Search among crystals of three elements for a given band gap

Which of 15 crystals of three elements has a band gap of 0.92 eV, within 0.10 eV? We calculate the band gap for one candidate at a time with LDA in GPAW. The crystal structures were relaxed with r2SCAN+D3(BJ) before these calculations. For all candidates, the mean atomic mass is known in advance:

| candidate | structure | mean atomic mass (u) |
|---|---|---|
| MgH2O2 | P-3m1 | 11.66 |
| VClO | Pmmn | 34.13 |
| PtTeSe | P-3m1 | 133.88 |
| TiMoSe4 | P-6m2 | 76.62 |
| AlB6N7 | Fmm2 | 13.56 |
| Ga2TeS2 | I4_1md | 66.23 |
| SrPbBr4 | P4/nmm | 102.41 |
| BiSbS3 | Cm | 85.38 |
| Al6Se5S | Cm | 49.07 |
| Au5HBr4 | I4/mmm | 130.55 |
| TaTeS | R3m | 113.54 |
| GaInS2 | C2/m | 62.17 |
| MgSnO3 | P4mm | 38.20 |
| CdPSe3 | R-3 | 76.06 |
| HfSeS | Cm | 96.51 |

The search relies on a rule for crystals of three elements. From earlier results, those with a higher mean atomic mass mostly show a smaller band gap. The search begins with AlB6N7, which gives 3.05 eV. Too high. We pick a candidate with a higher mean atomic mass, TiMoSe4 (76.62 u). The result is 0.00 eV. A straight line through the last two results points to a mean atomic mass of about 57.60 u. So GaInS2, with 62.17 u, is next. This gives 0.91 eV. The search is complete. This is the crystal it was looking for.